### Determination of the biaxial strain in the (001) plane required for a given mean nearest-neighbour distance of GaSb (zinc blende)

We determine the biaxial strain in the (001) plane for which the mean nearest-neighbour distance of GaSb (zinc blende) comes to 2.6425 Å, within 0.0010 Å, by a sequence of calculations with PET-OMAD-S in UPET. At settings other than -2.4, -1.6, -0.8 and 0 %, no runs could be done.

Starting at 0 %, one obtains 2.6457 Å. The current result is too high, and stretching a crystal usually moves its atoms apart. This fixes the side on which the next setting is chosen. At −1.6 % the calculation gives 2.6320 Å. The target falls between the values obtained at −1.6 % and at 0 %. At −0.8 %, an intermediate setting, the result is 2.6388 Å. Of the two neighbouring settings −0.8 % and 0 %, whose results bracket the target of 2.6425 Å, neither lies within the tolerance. The best available value is 2.6457 Å, obtained at 0 %. A linear interpolation places the target at about −0.37 %.

For reference, the complete sequence of runs is given below.

| strain (%) | mean nearest-neighbour distance (Å) |
|---|---|
| 0 | 2.6457 |
| −1.6 | 2.6320 |
| −0.8 | 2.6388 |